### Screening elemental crystals for a wanted shear modulus

Out of 10 elemental crystals, which one has a shear modulus of 44 GPa, to within 7 GPa? I calculated the candidates one by one with LDA in VASP.

For each candidate we already have the volume per atom from earlier calculations:

<table>
<tr><th>candidate</th><th>volume per atom (Å³)</th></tr>
<tr><td>Ti (P6/mmm)</td><td>15.797</td></tr>
<tr><td>Y (fcc)</td><td>29.337</td></tr>
<tr><td>Pb (fcc)</td><td>29.197</td></tr>
<tr><td>Rh (fcc)</td><td>13.254</td></tr>
<tr><td>C (I4/mmm)</td><td>5.849</td></tr>
<tr><td>Sn (Pm-3m)</td><td>27.171</td></tr>
<tr><td>Pb (hcp)</td><td>29.157</td></tr>
<tr><td>Co (hcp)</td><td>9.999</td></tr>
<tr><td>Tc (fcc)</td><td>13.857</td></tr>
<tr><td>Cu (fcc)</td><td>10.957</td></tr>
</table>

To choose the next candidate, it helps that for elemental crystals a larger volume per atom has mostly gone with a lower shear modulus in earlier results.

1. The first candidate is Tc, with a shear modulus of 152 GPa.
2. Too high, so the next choice is Ti, whose volume per atom is larger at 15.797 Å³. The result is 60 GPa.
3. That is too high, so the next candidate should have a larger volume per atom: Sn, with 27.171 Å³. It gives 17 GPa.

After three runs, the search ends without a match. Going by the results so far and the rule that guided the search, the crystal we want should have a volume per atom between 15.797 Å³ and 27.171 Å³, but none of the candidates left untried falls in that range. The closest result was that of Ti, at 60 GPa.